For RbNbF3 (cubic perovskite), the volume per atom should be 14.520 Å³, within 0.100 Å³. Which pressure gives this? PBE calculations in GPAW are used to find out. We can run the calculation at 0, 4, 8, 12 and 16 GPa only.

Start at 0 GPa. The result is 16.532 Å³.

At this point the value is too high. The next setting follows from a known fact: pressure lowers the volume per atom. So we take 4 GPa. This gives 15.725 Å³.

The direction was right, but the step was too short. So we go on to 8 GPa. The result is 15.097 Å³.

From the last two runs, a straight line puts the target at about 11.7 GPa. The nearest setting is 12 GPa. There we get 14.583 Å³.

That is close enough. The search took four runs.